**Finding the pressure that gives TiNbGe4 (F222) a target lattice parameter a**

For TiNbGe4 (F222), the pressure is varied until the lattice parameter a comes to 4.82 Å within 0.01 Å. Runs use VASP with r2SCAN. Calculations can be run at 0, 5, 10 and 20 GPa and at no other settings.

A first run at 0 GPa yields 5.02 Å.
The value is too high, and pressure usually shortens the lattice parameters. The next setting is therefore 5 GPa, with a result of 4.95 Å.
From a straight line through the last two results, the target lies near 14.3 GPa. At 10 GPa, the closest available setting, the result is 4.90 Å.
The last two runs give a linear estimate of about 18.0 GPa, so the next run is at 20 GPa, the nearest available setting. It gives 4.82 Å.
This is within the tolerance, so the search ends.